In this example we had 11 crystals that contain scandium and wanted to find one with a minimum direct gap of 2.463 eV, within 0.100 eV. We calculated the minimum direct gap with r2SCAN in GPAW 26.7.0, one candidate at a time. Before starting, we collected the mean nearest-neighbour distance of every candidate from earlier calculations, as shown in the following table.

| candidate | mean nearest-neighbour distance (Å) |
|---|---|
| ScIn3N4 (Pc) | 2.1288 |
| ScInO3 (R3c) | 2.0775 |
| ScGaO3 (R32) | 2.0026 |
| ScAgO2 (R-3m) | 2.0873 |
| MgSc2S4 (spinel) | 2.4898 |
| LiScRhSb (F-43m) | 2.7808 |
| ScGa2InO6 (R3) | 1.9836 |
| ScZn4AlO7 (P6_3/mmc) | 1.9465 |
| ScAgTeS (Pmm2) | 2.5748 |
| ScCdSbS (R3m) | 2.5924 |
| YSc2InN4 (P4mm) | 2.2378 |

Our choice was guided by earlier results for crystals that contain scandium. In those, a larger mean nearest-neighbour distance had mostly come with a smaller minimum direct gap. We began with ScIn3N4 and obtained a minimum direct gap of 1.185 eV. We were below the target. Following the rule of thumb, we tried ScZn4AlO7, whose mean nearest-neighbour distance of 1.9465 Å is smaller. The result was 2.414 eV. This crystal met the target of 2.463 eV within the tolerance, so we stopped.